# Selection by minimum direct gap among crystals of space group I4/mmm

The search concerns which of 11 crystals of space group I4/mmm has a minimum direct gap of 3.40 eV to within 0.10 eV. Candidates are evaluated one by one using revTPSS in VASP. Below, the candidates are given with the volume per atom known from earlier calculations.

| candidate | volume per atom (Å³) |
|---|---|
| Pb3Te2Se | 32.74 |
| CsAuBr3 | 35.08 |
| Ca2GeO4 | 11.83 |
| Rb2Li2Br2O | 24.68 |
| SnPb4Te5 | 33.69 |
| Sc3In2N5 | 12.03 |
| Rb2K2Br2O | 34.40 |
| Sr2SiO4 | 12.14 |
| Al2GaN3 | 8.75 |
| Sr2ZrO4 | 15.62 |
| Sr2PbO4 | 16.59 |

In previous results for crystals of space group I4/mmm, the volume per atom and the minimum direct gap tend to move in opposite directions, so a larger volume per atom is taken to indicate a smaller minimum direct gap when candidates are selected. The search begins with SnPb4Te5, for which a minimum direct gap of 0.54 eV is calculated. The value falls short of the target, so a candidate with a smaller volume per atom is chosen. For Sr2ZrO4 (15.62 Å³), 3.40 eV is obtained. This result is within the tolerance, so this crystal was identified as the one sought.